The task is to find which of 11 crystals that contain indium has a minimum direct gap of 0.98 eV, to within 0.10 eV. We work through the candidates one by one. The calculations use G0W0@PBE in VASP. The structures used here come from an earlier relaxation with LDA.

The following table lists the mean atomic mass of the candidates, which is already known.

```json
[
  {"candidate": "InP", "structure": "zinc blende", "mean atomic mass (u)": 73},
  {"candidate": "ScInCu2O4", "structure": "P-3m1", "mean atomic mass (u)": 44},
  {"candidate": "Al2GaInN4", "structure": "I-4", "mean atomic mass (u)": 37},
  {"candidate": "ScInN2", "structure": "P3m1", "mean atomic mass (u)": 47},
  {"candidate": "GaIn2BiO6", "structure": "R3", "mean atomic mass (u)": 60},
  {"candidate": "Al2InP3", "structure": "I-4m2", "mean atomic mass (u)": 44},
  {"candidate": "AlInO3", "structure": "R32", "mean atomic mass (u)": 38},
  {"candidate": "InTlSe2", "structure": "I4/mcm", "mean atomic mass (u)": 119},
  {"candidate": "ScInN2", "structure": "P4/mmm", "mean atomic mass (u)": 47},
  {"candidate": "In3AsP2", "structure": "I-4m2", "mean atomic mass (u)": 80},
  {"candidate": "In3BN4", "structure": "Cm", "mean atomic mass (u)": 51}
]
```

Among crystals that contain indium, a higher mean atomic mass mostly goes with a smaller minimum direct gap. This is known from earlier results. It guided my choice. We start with ScInN2 (P3m1). The result is 2.31 eV. The result is above the target. The next candidate should have a higher mean atomic mass. We choose InP, at 73 u. It gives 1.37 eV. The last two results give a linear estimate of about 84 u for the mean atomic mass. Among those left, In3AsP2 is nearest, at 80 u. It gives 0.95 eV. That matches the target of 0.98 eV within the tolerance. The search ends with this crystal.